This search looks for the strain along [0001] under uniaxial stress that gives MgGeN2 (P3m1) a uniaxial stress of -2.02 GPa, within 0.40 GPa. All runs use PBE in VASP 6.6.1. Runs can only be done at the following settings: -1.6, -0.8, +0.8 and +1.6 %.

At -1.6 %, the first calculation gives -3.95 GPa. The value so far is too low. Since more stretching needs more tensile stress, the next setting to try is -0.8 %, and it gives -1.98 GPa. This falls inside the tolerance, so the search is finished.